## Finding the strain along [010] under uniaxial stress that gives CuBiSCl2 (Cmcm) a chosen band gap

We want to find the strain along [010] under uniaxial stress at which CuBiSCl2 (Cmcm) has a band gap of 0.647 eV, with a tolerance of 0.006 eV. To do this, we run PBE calculations in VASP at several settings. The available settings are -3, -2, -1 and 0 %. Any answer therefore has to be one of these values.

A first run at -3 % returns 0.528 eV.

With the starting setting at one extreme and its result too low, the remaining options all lay in one direction. Following that direction, -2 % was run next and gave 0.567 eV.

Assuming the result changes linearly through the last two runs, the target lies at about +0.1 %. Using the nearest possible setting, 0 %, we obtain 0.646 eV.

That is close enough to the target of 0.647 eV, and no further runs were needed. In total the search took three runs.